A minimum direct gap of 3.330 eV, within 0.006 eV, is targeted for CdCN2 (R-3m) by varying the biaxial strain in the (0001) plane. All runs were made in VASP with MN12-SX. All structures were relaxed with r2SCAN before these calculations were carried out. Runs can only be performed at the following settings: -1, -0.5, 0, +0.5 and +1 %.

The first run, at 0 %, gives 3.298 eV. This is too low, and from one run the direction to go is not known, so a second run is made at +0.5 %. It gives 3.266 eV.

A straight line through the last two runs reaches the target at about −0.50 %. The nearest available setting is −0.5 %, which gives 3.329 eV. The target of 3.330 eV is thus met within tolerance, and the search stops here.

For reference, the complete set of runs is given below, in the order in which they were performed.

| strain (%) | minimum direct gap (eV) |
|---|---|
| 0 | 3.298 |
| 0.5 | 3.266 |
| −0.5 | 3.329 |